We look for the pressure at which Sr2CeWS6 (P4/mmm) has a density of 5.13 g/cm³, within 0.02 g/cm³, using PBEsol calculations in GPAW. Calculations are available only at the following settings: 0, 2, 4 and 8 GPa.

At 0 GPa, the result is 4.70 g/cm³. So far the result is too low. It is known that pressure raises the density. The search therefore continues with 2 GPa and obtains 4.83 g/cm³. From the last two runs, a linear estimate gives about 6.6 GPa. The closest available setting, 8 GPa, yields 5.14 g/cm³. That falls within the tolerance, which ends the search. It took three runs in total.

All runs from this section are collected in the following table in the order they were carried out.

```json
[
  {"pressure (GPa)": 0, "density (g/cm³)": 4.70},
  {"pressure (GPa)": 2, "density (g/cm³)": 4.83},
  {"pressure (GPa)": 8, "density (g/cm³)": 5.14}
]
```